The question is which pressure brings the band gap of Si5SnC6 (P3m1) to 0.78 eV, within 0.01 eV. Calculations with PBEsol in GPAW 26.7.0 answer it. Runs are available only at 0, 5, 10 and 15 GPa.

Starting at 0 GPa, the calculation gives 0.80 eV. Run one sat at the edge of the available settings and came out too high. With one side left to search, 5 GPa is next. Result: 0.74 eV. No setting meets the tolerance. The target 0.78 eV lies between the results of the neighbouring settings 0 GPa and 5 GPa, but neither is close enough. The closest is 0 GPa, at 0.80 eV. Linear interpolation between the two reaches the target at about 1.7 GPa.